Which of the crystals of four elements has the wanted effective hole mass

Which of these 11 crystals of four elements comes to an effective hole mass of 0.63 mₑ, within 0.06 mₑ? Each is calculated in turn with PBE using the unnamed code. For each candidate, the band gap is already known from previous calculations:

```json
[
  {"candidate": "Al2GaInN4", "structure": "Cm", "band gap (eV)": 1.8},
  {"candidate": "AlGa2As2P", "structure": "Pm", "band gap (eV)": 1.0},
  {"candidate": "Zn2Ga2CdO6", "structure": "R3m", "band gap (eV)": 0.4},
  {"candidate": "Y2TaSbO8", "structure": "Cm", "band gap (eV)": 3.3},
  {"candidate": "VAu3Se3S", "structure": "R3m", "band gap (eV)": 0.5},
  {"candidate": "Mg3ZrSn2O9", "structure": "P-3m1", "band gap (eV)": 1.4},
  {"candidate": "Hf2SnPbO6", "structure": "Amm2", "band gap (eV)": 2.3},
  {"candidate": "Mg3CdHgSe5", "structure": "Imm2", "band gap (eV)": 1.1},
  {"candidate": "BaTi3Pb2O9", "structure": "P3m1", "band gap (eV)": 2.6},
  {"candidate": "Mg3Cd3Se2S4", "structure": "P3m1", "band gap (eV)": 1.7},
  {"candidate": "K2ZnSiSe4", "structure": "I-4", "band gap (eV)": 2.2}
]
```

The choice of candidate follows a pattern seen earlier for crystals of four elements. Where the band gap is larger, the effective hole mass is mostly larger as well.

The calculation for AlGa2As2P, the first candidate, gives 0.16 mₑ. To raise the result, we choose Mg3Cd3Se2S4, whose band gap of 1.7 eV is larger. The calculation gives 0.56 mₑ. Based on a straight line through the last two values, the target lies at a band gap of approximately 1.8 eV. The closest candidate not yet calculated is Al2GaInN4, at 1.8 eV, and its result is 0.64 mₑ. That settles the search: this crystal is the one wanted.